The aim is to find the biaxial strain in the (001) plane at which the strain normal to the plane of ZnHgSeS (Pmm2) reaches -2.143 %, within 0.400 %. This is determined with r2SCAN calculations in VASP 6.6.1. Runs are available at -3, -1.5, +1.5 and +3 % and at no intermediate or further settings.

Starting at +3 %, the calculated value is -4.076 %. It is known that a crystal that is stretched in a plane usually gets thinner across it. With the current value too low, this points to -1.5 % as the next setting. The run gave 1.971 %. A linear estimate based on the last two runs gives +1.6 %. This is rounded to the nearest available setting, +1.5 %, which gives -2.008 %. This is within the tolerance, so the search ends after three runs.